Finding the pressure that gives GaIn2Sb2As (P3m1) a chosen change in volume per atom

The target is a change in volume per atom of -5.945 % for GaIn2Sb2As (P3m1). A deviation of up to 0.400 % is acceptable. We change the pressure and calculate with PBE in VASP 6.6.1. Keep in mind that only a few settings are available. They are 1.5, 3, 4.5 and 6 GPa.

We begin at 1.5 GPa. The first run gives -3.219 %. The first run sat at one end of the range of settings, and its result came out too high. That leaves settings on one side only. The next run, at 3 GPa, gives -5.936 %. We have hit the target within the tolerance. The search is over.